## Finding the biaxial strain in the (11-20) plane at which YSc2In2N5 (R-3m) reaches a target in-plane stress

Calculations with PBEsol in Quantum ESPRESSO are used to find the biaxial strain in the (11-20) plane that brings the in-plane stress of YSc2In2N5 (R-3m) to 4.1 GPa, within 0.4 GPa. Calculations can be done at -1, -0.5, +0.5 and +1 % and at no other setting.

The first value, obtained at −1 %, is −4.0 GPa.

It is known that more stretching needs more tensile stress. With the current value too low, the search continues at −0.5 %, which yields −2.0 GPa.

A straight line through the two latest results crosses the target near +1.02 %. The closest available setting is +1 %, and it yields 3.8 GPa.

This agrees with 4.1 GPa to within the tolerance, and the search is complete.